# Screening crystals of space group P-43m for a target volume per atom

This search looked for a crystal among 9 crystals of space group P-43m whose volume per atom was 20.867 Å³ to within 0.500 Å³. Each candidate was calculated separately with WC in GPAW 26.7.0.

The table below gives the known mean atomic mass of each candidate.

| candidate | mean atomic mass (u) |
|---|---|
| Ga4SbP3 | 61.70 |
| In4SbP3 | 84.25 |
| AlIn3As4 | 83.89 |
| Al4PN3 | 22.62 |
| TaCu3S4 | 62.48 |
| GaB3Sb4 | 73.65 |
| Si3P4 | 29.74 |
| Ga4SbAs3 | 78.18 |
| InB3P4 | 33.89 |

In earlier results for crystals of space group P-43m, a larger volume per atom was mostly found where the mean atomic mass was higher. This trend guided the search.

1. The search began with AlIn3As4, whose volume per atom came out as 26.638 Å³.
2. The result was above the target, so the next candidate had a lower mean atomic mass. This was Ga4SbP3 (61.70 u), which gave 22.413 Å³.
3. Since the last result exceeded the target, InB3P4 was tried next, as its mean atomic mass of 33.89 u was lower. It gave 14.636 Å³.

The search ended without a match. Based on the results so far and the rule that guided the search, the wanted crystal was expected to have a mean atomic mass between 33.89 u and 61.70 u, but none of the untried candidates fell in that range. The closest result was that of Ga4SbP3, at 22.413 Å³.